**NiPdGe2 (Pmn2_1): mean nearest-neighbour distance against strain along [001] under uniaxial stress**

Runs with MACE-MPA-0 in MACE 0.3.16 are used to find the strain along [001] under uniaxial stress at which NiPdGe2 (Pmn2_1) reaches a mean nearest-neighbour distance of 2.456 Å. A deviation of up to 0.001 Å is accepted. The settings available for runs are 0, +1.5, +3 and +4.5 %, and no others.

The first run, at 0 %, gives 2.442 Å. The current value is too low. The next setting follows from physics, because stretching a crystal usually moves its atoms apart. We choose +3 %. It yields 2.451 Å.

Drawing a straight line through the last two results gives about +4.7 %. The nearest setting we can use is +4.5 %. There the value is 2.456 Å. The target of 2.456 Å is reached at +4.5 %, where the value is 2.456 Å.

The table below lists all runs in the order they were made.

\begin{tabular}{lr}
\hline
strain (\%) & mean nearest-neighbour distance (Å) \\
\hline
0 & 2.442 \\
3 & 2.451 \\
4.5 & 2.456 \\
\hline
\end{tabular}